Target: a band gap of 3.884 eV ± 0.008 eV for SrCaZr2O6 (Imm2). The setting varied is pressure, and each run is a revPBE calculation in GPAW. Before these calculations, all geometries had been optimised using LDA. The available settings are limited to 0, 5, 10, 15 and 20 GPa.

Starting at 0 GPa, the value obtained is 3.862 eV. An undershoot at the very first run, which used the outermost setting, leaves a single direction open. Moving one step in that direction, to 5 GPa, gives 3.901 eV. The search ends without a match. The target of 3.884 eV lies between the results for 0 GPa and 5 GPa, which are neighbours among the available settings, yet both are outside the tolerance. 5 GPa comes closest with 3.901 eV. Interpolating linearly gives roughly 2.8 GPa.